# Exercise: screening crystals that contain indium for a chosen mean nearest-neighbour distance

The task is to find, among 11 crystals that contain indium, a crystal whose mean nearest-neighbour distance is 2.61 Å within 0.03 Å. I run MACE-MPA-0 in MACE for one candidate after another.

The mean atomic mass is known for all candidates. The table below shows it.

\begin{tabular}{lrr}
\hline
candidate & structure & mean atomic mass (u) \\
\hline
ScAl2InN4 & Imma & 33.72 \\
Ga3InN4 & R3m & 47.50 \\
AlGa2In3As6 & P1 & 80.03 \\
Ga3InAsPN2 & Cm & 57.24 \\
In2AsP & R3m & 83.88 \\
Ga3InB4O12 & R32 & 27.96 \\
Ce2InCoAg & Pmc2\_1 & 112.37 \\
Al3InAs3P & Pm & 56.44 \\
In3Sb & Pmm2 & 116.55 \\
AlInIr6 & P4/mmm & 161.89 \\
AlGa3In2Sb6 & P31m & 99.70 \\
\hline
\end{tabular}

I choose the candidates using a trend from earlier results: among crystals that contain indium, the mean nearest-neighbour distance is mostly larger where the mean atomic mass is higher.

For Ga3InAsPN2, the first candidate, I get a mean nearest-neighbour distance of 2.13 Å. The result is below the target. I therefore choose AlGa3In2Sb6, with a higher mean atomic mass of 99.70 u, and get 2.71 Å. I draw a straight line through the last two points and read off a mean atomic mass of about 92.38 u. Among those left, In2AsP (83.88 u) is nearest, and I get 2.61 Å. That fits 2.61 Å within the tolerance, and the search ends after three runs.